Finding the strain along [100] under uniaxial stress that gives Nb2O5 (Cmmm) a target mean nearest-neighbour distance

This brief looks for the strain along [100] under uniaxial stress at which Nb2O5 (Cmmm) has a mean nearest-neighbour distance of 1.959 Å, to within 0.001 Å. The calculations use SevenNet-0 and are run with SevenNet. For reference, the available settings are -0.8, 0, +0.8 and +1.6 %, and no others.

The first run, at 0 %, gives 1.962 Å. A value that is too high calls for a change of setting, and stretching a crystal usually moves its atoms apart. The next choice is -0.8 %, with a result of 1.960 Å. The result meets the target within the tolerance, which ends the search after two runs.